Selection of a crystal with a given longitudinal speed of sound from a set of crystals that contain germanium

The task is to identify which of 10 crystals that contain germanium has a longitudinal speed of sound of 7.2 km/s within 0.1 km/s. Candidates are calculated one after another with MACE-MPA-0, using MACE 0.3.16. The candidates are listed below together with their volume per atom, taken from earlier calculations.

| candidate | structure | volume per atom (Å³) |
|---|---|---|
| TiGe2SnO6 | R3m | 13.442 |
| CoNiSiGe | Pmmm | 11.667 |
| MgGeSbAs | Ama2 | 28.980 |
| Si4GeSn | P3m1 | 23.227 |
| ZrPtSiGe | Pmm2 | 17.207 |
| HfAl2GeO6 | P4/mmm | 9.982 |
| NbWSi3Ge | Cm | 14.413 |
| Ca2SiGeO6 | Fm-3m | 10.046 |
| KLaGeO4 | P4/nmm | 14.225 |
| WSiGe | P4mm | 14.371 |

Among crystals that contain germanium, earlier results indicate that the longitudinal speed of sound is mostly lower where the volume per atom is larger. This trend was used in selecting candidates.

The calculation for TiGe2SnO6, chosen as the first candidate, gives 4.8 km/s. A crystal with a smaller volume per atom is required because the result lies below the target. HfAl2GeO6, with a volume per atom of 9.982 Å³, is calculated next and gives 7.2 km/s. As this value lies within the tolerance of the target, the search among the crystals was concluded with this candidate.